**Searching among crystals of space group P2_1/m that contain sulfur for a crystal with a chosen band gap**

This search looks among 8 crystals of space group P2_1/m that contain sulfur for a band gap of 0.48 eV within 0.04 eV. Each candidate is calculated in turn with PBE+D3(BJ) in Quantum ESPRESSO 7.5. Earlier calculations already provide formation energy for all candidates, summarised in this table.

```
candidate  formation energy (eV/atom)
In2SeS                         -0.534
AgSO3                          -0.552
CuSO3                          -0.550
SnSeS                          -0.448
AuSO3                          -0.386
BiSbS3                         -0.417
SbSI                           -0.510
NaHS                           -0.788
```

Guiding the choice is a rule from earlier results for crystals of space group P2_1/m that contain sulfur: as formation energy rises, band gap mostly falls.

The first candidate is SbSI, with a band gap of 1.34 eV.

Since the result is above the target, BiSbS3 is chosen next for its higher formation energy of -0.417 eV/atom. Its result is 0.46 eV.

Being within the tolerance, this crystal concludes the search.